Target: a Fermi velocity of 4.49 ×10⁵ m/s for GaInAsN (R3m), within 0.03 ×10⁵ m/s. Setting to vary: strain along [11-20] under uniaxial stress. Each value is calculated with PBEsol in VASP 6.6.1. The available settings are -3, -1.5, 0, +1.5 and +3 %. No other values can be run.

At 0 %, the first run gives 4.55 ×10⁵ m/s. Too high. With one point the direction is unclear. A second run at +1.5 % gives 4.40 ×10⁵ m/s. The neighbours 0 % and +1.5 % enclose the target of 4.49 ×10⁵ m/s. Still, neither result is within the tolerance. The best available setting is 0 %, with 4.55 ×10⁵ m/s. A linear estimate places the target at roughly +0.6 %.